The question here is the biaxial strain in the (001) plane at which the minimum direct gap of CdP2 (Pna2_1) comes to 2.35 eV, within 0.01 eV. It is answered by calculations with mBJ in VASP 6.6.1. All structures used here had first been relaxed with HSE06. Calculations can be done at -2.4, -1.2, 0, +1.2 and +2.4 % and at no other setting.

The search begins at -1.2 %, with a result of 2.30 eV. With the value too low and the direction unknown after one run, the next run is at +1.2 %. It yields 2.39 eV.

The last two runs, joined by a straight line, point to about +0.1 %. At 0 %, the nearest setting available, the result is 2.35 eV. The result lies close enough to 2.35 eV, so the search stops after three runs.

The following table gives each of these runs in order of execution.

<table>
<tr><th>strain (%)</th><th>minimum direct gap (eV)</th></tr>
<tr><td>-1.2</td><td>2.30</td></tr>
<tr><td>1.2</td><td>2.39</td></tr>
<tr><td>0</td><td>2.35</td></tr>
</table>